Calculations with PET-OMAD-S+D3(BJ) in UPET are used to find the biaxial strain in the (0001) plane at which the density of ZnCdSe2 (R3m) matches 5.58 g/cm³, with a tolerance of 0.01 g/cm³. Runs were possible at -1, 0, +1 and +2 % only, and the discussion below is confined to these settings.

The first calculation, at 0 %, gives 5.72 g/cm³. At +1 %, the calculation gives 5.65 g/cm³. This setting was selected because the preceding value was too high and because stretching a crystal usually lowers its density. A straight line through the last two results reaches the target at about +2.0 %. The nearest available setting is +2 %, which gives 5.58 g/cm³. This lies within the tolerance, and the search therefore ends after three runs.

All calculations discussed in this section are summarised below in chronological order.

| strain (%) | density (g/cm³) |
|---|---|
| 0 | 5.72 |
| 1 | 5.65 |
| 2 | 5.58 |